Protocol: the biaxial strain in the (001) plane needed for a target density of ZrTiGe (Cmcm)

At which biaxial strain in the (001) plane does the density of ZrTiGe (Cmcm) come to 6.468 g/cm³, within 0.020 g/cm³? I settle this with PBEsol calculations in the unnamed code. The set of settings I can compute is fixed to -2.4, -1.2, 0, +1.2 and +2.4 %, and no other setting can be checked.

The first run, at 0 %, gives 6.560 g/cm³. The last run left the value too high. Given that stretching a crystal usually lowers its density, the next setting should be +2.4 %. With it I get 6.359 g/cm³. I estimate the target at about +1.1 % with a straight line through the previous two runs. Running at +1.2 %, the nearest setting, I obtain 6.458 g/cm³. This is close enough to 6.468 g/cm³, so no further run is needed.